# Finding a target net spin moment per atom among crystals of space group C2/m

We search 10 crystals of space group C2/m for a net spin moment per atom of 0.48 μB, within 0.06 μB. Each candidate is calculated in turn with PBE in CP2K. Earlier calculations provide the density of states near the Fermi level for each candidate, as listed in the table.

```
candidate	DOS within 0.2 eV of the Fermi level (states/eV per atom)
CoCu	0.943
CrGa8W	0.393
MnFeB8	0.123
Sr2ZrRuO6	0.268
Al5Co2Ir3	0.353
Fe2PdPt	0.901
FePd	0.684
Sr2NbRuO6	0.331
Co2RhRu	1.509
Cr2GaAuO4	0.149
```

Earlier results for crystals of space group C2/m show that those with a higher density of states near the Fermi level mostly have a larger net spin moment per atom. This guides the choice of candidate. The first candidate is FePd. Its net spin moment per atom comes out at 1.65 μB. The value exceeds the target. A lower density of states near the Fermi level is called for. MnFeB8 has 0.123 states/eV per atom and gives 0.05 μB. A linear estimate from the last two results points to a density of states near the Fermi level near 0.274 states/eV per atom. The closest remaining candidate is Sr2ZrRuO6 (0.268 states/eV per atom). Its result is 0.20 μB. By a straight line through the last two results, the target needs a density of states near the Fermi level of about 0.539 states/eV per atom. We pick CrGa8W, whose density of states near the Fermi level of 0.393 states/eV per atom is closest. It gives 0.21 μB. The search ended without a match. The results so far and the search rule place the wanted crystal at a density of states near the Fermi level between 0.393 states/eV per atom and 0.684 states/eV per atom. No untried candidate falls in that range. The closest result was that of CrGa8W, at 0.21 μB.